This search covers 11 crystals of space group P-3m1 that contain selenium, and the aim is a Young's modulus of 47.01 GPa within 1.00 GPa. Candidates are calculated one by one with PET-OMat-S+D3(BJ) in UPET 0.3.1. Earlier calculations give the formation energy of each candidate, as listed below.

```
candidate     formation energy (eV/atom)
GaInSe2                           -0.498
In2SeS                            -0.541
Bi3Te2Se                          -0.218
ZrSnSe2S2                         -0.943
ZrHf3Se8                          -1.342
Hf2Se3S                           -1.430
GeSn3Se6S2                        -0.351
Mg2In2Te2Se3                      -0.729
Ga2TeSe                           -0.408
Zr3HfSe8                          -1.345
CaMg2Se3                          -1.546
```

Earlier results for crystals of space group P-3m1 that contain selenium show that those with a higher formation energy mostly have a lower Young's modulus, and this guides the choice.

1. First in line is ZrHf3Se8, whose Young's modulus is 69.86 GPa.
2. Too high. Next comes Mg2In2Te2Se3, whose formation energy is higher, at -0.729 eV/atom, and its result is 46.86 GPa.

After two runs, Mg2In2Te2Se3 reaches 46.86 GPa and so meets the target of 47.01 GPa.